Which of 10 crystals that contain caesium has a longitudinal speed of sound of 2.09 km/s, within 0.08 km/s? The longitudinal speed of sound is calculated with PBE in the unnamed code, one candidate at a time. Each candidate's mean nearest-neighbour distance is known from earlier calculations and appears in the following table.

```
candidate,structure,mean nearest-neighbour distance (Å)
CsLiMoO4,F-43m,2.048
Cs4RbCa2As3,I4/mmm,3.495
CsNiCl3,P6_3/mmc,2.673
CsLiWO4,F-43m,2.059
CsLiCrO4,F-43m,1.944
Cs2HfCl6,Fm-3m,2.768
CsTe2O6,R-3m,2.111
Cs2MoCl6,Fm-3m,2.702
Cs2SnCl6,Fm-3m,2.775
CsTlSnF6,P3m1,2.212
```

For crystals that contain caesium, earlier results show that the longitudinal speed of sound is mostly lower when the mean nearest-neighbour distance is larger, so the next candidate is chosen with that in mind.

The search starts with CsNiCl3, which gives 2.59 km/s. That is too high, so a crystal with a larger mean nearest-neighbour distance comes next: Cs2SnCl6, with 2.775 Å. It gives 2.09 km/s. Its result matches the target of 2.09 km/s within the tolerance, and the search stops after two runs.